At which strain along [001] under uniaxial stress does the mean nearest-neighbour distance of TaNb4Ru5 (P2/m) reach 2.675 Å, within 0.001 Å? Calculations with PET-OMat-S in UPET answer this question. Calculations can only be run at 0, +0.8, +1.6 and +2.4 %.

A first run at 0 % results in 2.665 Å. It is known that stretching a crystal usually moves its atoms apart. As the current value is too low, the next setting is +1.6 %, and it gives 2.673 Å. The last step went the right way but not far enough, so the next run is at +2.4 %, further on. It gives 2.676 Å. Since the result falls within the tolerance of the target, the search ends.